We want the minimum optical phonon frequency of LaAlO3 (cubic perovskite) at 144.20 cm⁻¹, within 2.00 cm⁻¹. Calculations with PBE in GPAW 26.7.0 tell us which pressure achieves this. The answer has to come from a fixed set of settings, because runs are possible only at 0, 3, 6, 9 and 12 GPa.

The first run, at 0 GPa, gives 133.46 cm⁻¹. Our first choice is the setting at one end of the range, and the result is too low. Only one side is left to search. We continue with 6 GPa, which gives 155.62 cm⁻¹.

A straight line through the last two runs reaches the target at about 2.9 GPa. The nearest available setting is 3 GPa, which gives 144.91 cm⁻¹. The result matches 144.20 cm⁻¹ within the tolerance, which ends the search.